This report tracks a search: we vary the strain along [110] under uniaxial stress for Mg2Al5 (I4/mmm) until its uniaxial stress reaches 0.900 GPa within 0.200 GPa, calculating with PBEsol in VASP. We restrict the search to -2.4, -1.2, +1.2 and +2.4 %, since the setup allows runs at these settings only.

Our first run uses -2.4 % and returns -2.361 GPa. The last run leaves the value too low. It is known that more stretching needs more tensile stress. Accordingly, the next run takes -1.2 %, giving -0.904 GPa. A straight line through the last two runs reaches the target at about +0.3 %. The nearest available setting is +1.2 %, and it gives 0.961 GPa. The search ends here: +1.2 % gives 0.961 GPa, which meets the target.